We ask at which strain along [001] under uniaxial stress the transverse strain of Ba2TiSnO6 (Pmm2) reaches 0.37 %, within 0.04 %. r2SCAN calculations in VASP answer this. Calculations are available only at -1.6, -0.8, +0.8 and +1.6 %.

At +0.8 %, the result is -0.18 %. The value so far is too low. Since a crystal that is stretched in one direction usually shrinks across it, the next run uses -1.6 %. It gives 0.37 %. The result lies within the tolerance. The search ends after two runs.